Which strain along [1-100] under uniaxial stress gives GdScTe2 (R-3m) a mean nearest-neighbour distance of 2.9556 Å, within 0.0004 Å? To find out, we calculate the mean nearest-neighbour distance with PBEsol in VASP 6.6.1 at several settings. The choice is restricted to -1.6, -0.8, 0, +0.8 and +1.6 %, since these are the only settings at which a run can be made.

We begin at 0 % and obtain 2.9549 Å. So far the value is too low. Physics gives a clear hint here: stretching a crystal usually moves its atoms apart. Following that hint, we move to +0.8 % and obtain 2.9558 Å. This result lies within the tolerance, which completes the search.